This search looks for the pressure at which the volume per atom of AlIn6Sb4P3 (R3m) comes to 28.97 Å³, within 0.04 Å³. Each run uses PBEsol in the unnamed code. Only the values 0, 0.5, 1 and 1.5 GPa can be sampled in the calculations.

At 0 GPa, the first run gives 29.73 Å³. The last value was too high. It is known that pressure lowers the volume per atom. This points to 0.5 GPa as the next setting. The run gave 29.46 Å³.

The last two runs, joined by a straight line, point to about 1.41 GPa. At 1.5 GPa, the nearest available setting, the result is 28.94 Å³. This meets the target of 28.97 Å³ within the tolerance. The search ends.

The runs are collected in the table that follows, in the order they were carried out.

```
pressure (GPa)  volume per atom (Å³)
0                              29.73
0.5                            29.46
1.5                            28.94
```